The formation energy of crystals that contain titanium: a search for a given value

Calculations with PBE in GPAW are performed on one candidate at a time to find which of 10 crystals that contain titanium has a formation energy of -1.840 eV/atom, within 0.080 eV/atom. The table below lists the known mean atomic mass of each candidate.

\begin{tabular}{lr}
\hline
candidate & mean atomic mass (u) \\
\hline
TiWO5 (Pmc2\_1) & 44.53 \\
TiTaNbN3 (Imm2) & 60.62 \\
Ba2TiMnO6 (P4/mmm) & 47.35 \\
TiSnPb2O6 (Imm2) & 67.70 \\
TiTaRu2 (Heusler) & 107.74 \\
TiTaCuRu (P4mm) & 98.36 \\
TiTaV2O8 (Pm) & 38.22 \\
Hf2TiNiSi4 (Pm) & 71.98 \\
TiIrO4 (Pmmm) & 50.68 \\
ZrTiGe2O6 (P4/mmm) & 38.03 \\
\hline
\end{tabular}

Among crystals that contain titanium, a higher mean atomic mass has been found in earlier results to go mostly with a higher formation energy, and the selection was guided accordingly. Calculation of TiTaNbN3 as the first candidate yields -1.212 eV/atom. The result lies above the target. Accordingly, TiWO5, whose mean atomic mass of 44.53 u is lower, is calculated next and gives -2.425 eV/atom. A straight-line estimate through the latest two results gives a mean atomic mass of about 52.29 u. Of the candidates not yet calculated, TiIrO4 lies nearest, at 50.68 u, and yields -1.870 eV/atom. This crystal meets the target within the tolerance and is thus the one being looked for.